This search looked for a crystal among 13 crystals that contain zinc whose effective electron mass came to 0.248 mₑ within 0.008 mₑ, calculating each candidate in turn with r2SCAN in VASP. Earlier calculations had already given the minimum direct gap of every candidate. These values were as follows.

```
candidate,minimum direct gap (eV)
K4ZnAs2 (R-3m),1.185
Zn5Te4S (R3m),0.963
ZnSe (P3m1),1.883
Zn5Te4Se (I-4m2),1.648
Zn2Cd2Se3S (Pm),1.437
MgZn3Te2Se2 (Pm),1.607
Zn2SnF6 (P-62m),3.759
Zn4Si3GeN8 (P-4),3.455
ZnInSiN3 (Cc),2.330
Mg3ZnSeS3 (Pm),3.246
Zn3CdO4 (R-3m),0.889
Mg3Zn5Te8 (Pm),2.069
Mg4ZnCdO6 (Pm),3.167
```

Earlier results for crystals that contain zinc had shown that those with a larger minimum direct gap mostly had a larger effective electron mass. This guided the choice of candidates.

First, ZnSe was calculated, giving 0.127 mₑ.

Since the value was below the target, the search moved to a larger minimum direct gap with Mg4ZnCdO6, at 3.167 eV, which gave 0.314 mₑ.

A result that high called for a smaller minimum direct gap. The next candidate, ZnInSiN3, with a minimum direct gap of 2.330 eV, gave 0.246 mₑ.

This was the crystal that had been looked for, and the search ended.